We look among 8 crystals of space group Pbca for one with a formation energy of -3.10 eV/atom, within 0.08 eV/atom. The formation energy is calculated with PBE in Quantum ESPRESSO, one candidate after another.

The table below gives the mean atomic mass of each candidate, which is known beforehand.

| candidate | mean atomic mass (u) |
|---|---|
| CdSb | 117 |
| TiO2 | 27 |
| ZnBi | 137 |
| In2O3 | 56 |
| ZnSb | 94 |
| AuSn2 | 145 |
| WO3 | 58 |
| CdAs | 94 |

For crystals of space group Pbca, earlier results indicate that the formation energy is mostly higher where the mean atomic mass is higher. The choice of candidates follows this trend.

The search opens with WO3, which gives -2.14 eV/atom. Too high. Following the rule of thumb, we move to a lower mean atomic mass and calculate TiO2 (27 u), which gives -3.05 eV/atom. This is close enough to the target of -3.10 eV/atom, so this is the crystal we set out to find.